Task: among 14 crystals that contain arsenic, find one with a minimum direct gap of 2.87 eV (tolerance 0.10 eV). Method: PW91, in SIESTA, one candidate per run. The geometries used here come from a relaxation with PBE.

The table gives the known mean atomic mass of each candidate.

| candidate | mean atomic mass (u) |
|---|---|
| AlGa2As3 (Imm2) | 65.20 |
| BaCaLaAsO6 (F-43m) | 48.72 |
| Zn2As2O7 (C2/m) | 35.69 |
| TaAsO5 (Pnma) | 47.98 |
| CaZn2As2 (P-3m1) | 64.14 |
| AlAsO3 (R3m) | 29.98 |
| Ga4As3P (R3m) | 66.83 |
| Al2BAs3 (P3m1) | 48.26 |
| Al3GaInAs5 (R3m) | 64.01 |
| TiTl2As2S6 (P-3) | 72.62 |
| BaCaYAsO6 (F-43m) | 43.72 |
| Ga5As2P3 (R3m) | 59.14 |
| BaCaLuAsO6 (F-43m) | 52.33 |
| Al3Ga2Sb3As2 (Cm) | 73.55 |

Earlier results for crystals that contain arsenic show that those with a higher mean atomic mass mostly have a smaller minimum direct gap. This guides the choice among the candidates.

1. For Al3Ga2Sb3As2, the first candidate, the minimum direct gap is 0.41 eV.
2. Below the target, so the choice moves to a lower mean atomic mass. BaCaLaAsO6 (48.72 u) gives 3.43 eV.
3. A straight line through the last two results puts the target at a mean atomic mass of about 53.32 u. Nearest among those left: BaCaLuAsO6 (52.33 u), which gives 2.88 eV.

This meets the target of 2.87 eV, so the search ends with this crystal.